### Screening crystals that contain germanium by band gap

Using PBE+D2 in Quantum ESPRESSO, we calculate the band gap of 9 crystals that contain germanium one after another until one reaches 1.06 eV within 0.10 eV. The calculations start from structures relaxed with PBE. Each candidate's mean atomic mass, known in advance, appears in the table below.

```
candidate  structure  mean atomic mass (u)
GeO2          P6_222                  34.9
GeSnO3          Amm2                  47.9
Ge3Sn         P6_3mc                  84.1
SiGe        wurtzite                  50.4
Ge3Sn3N8          Pm                  49.0
SiGe              Pm                  50.4
Zr2SiGeO8        I-4                  34.3
Si3Ge            R-3                  39.2
Si3Ge3N8        R-3m                  29.6
```

The choice follows a trend from earlier results for crystals that contain germanium: those with a higher mean atomic mass mostly show a smaller band gap.

A first calculation for Si3Ge3N8 gives 1.65 eV. Being above the target, this points to a crystal with a higher mean atomic mass, and GeO2, at 34.9 u, yields 3.04 eV. With GeO2, the result moves the wrong way, against the rule of thumb. This means mean atomic mass does not account for everything, and we go on with the search. Since the result is too high, the next candidate has a higher mean atomic mass. For SiGe (wurtzite) (50.4 u), we obtain 0.35 eV. The last two results place the target at a mean atomic mass of about 46.3 u on a straight line. Nearest among the remaining crystals is GeSnO3 (47.9 u), which gave 1.08 eV. This crystal is the one sought, and the search ends.